This search determines which of 11 crystals of space group F-43m reaches a Fermi velocity of 2.0 ×10⁵ m/s within 0.2 ×10⁵ m/s. The Fermi velocity is obtained with PBE in GPAW, for one candidate per run. The volume per atom of each candidate, known from earlier calculations, is listed below.

| candidate | volume per atom (Å³) |
|---|---|
| ZnFeCoSi | 12.11 |
| InNiCu2 | 13.92 |
| TiAlCoMo | 14.52 |
| MnAlNiSn | 15.66 |
| MnGaNiSn | 16.20 |
| CuAgPtSn | 16.81 |
| MnInNiSn | 18.26 |
| InAgPdRe | 17.31 |
| TiCu2Ag | 14.63 |
| MnAlCoSn | 15.20 |
| ScZnAlPd | 16.32 |

Among crystals of space group F-43m, a larger volume per atom has mostly gone with a higher Fermi velocity in earlier results. The next candidate is chosen on this basis.

For MnAlCoSn, the first crystal calculated, the Fermi velocity comes out as 2.9 ×10⁵ m/s.

To lower the result, TiAlCoMo is chosen, whose volume per atom is smaller (14.52 Å³). Its value is 2.4 ×10⁵ m/s.

The two most recent results, on a straight line, reach the target at a volume per atom of approximately 13.98 Å³. Calculated next: InNiCu2 (13.92 Å³), with 8.1 ×10⁵ m/s.

For InNiCu2, the deviation from the target increased, against the expected tendency. This shows that volume per atom is not the only factor. The search proceeds. To lower the result, ZnFeCoSi is chosen, whose volume per atom is smaller (12.11 Å³). Its value is 2.1 ×10⁵ m/s.

With 2.1 ×10⁵ m/s, ZnFeCoSi fulfils the condition, and the search ends after four runs.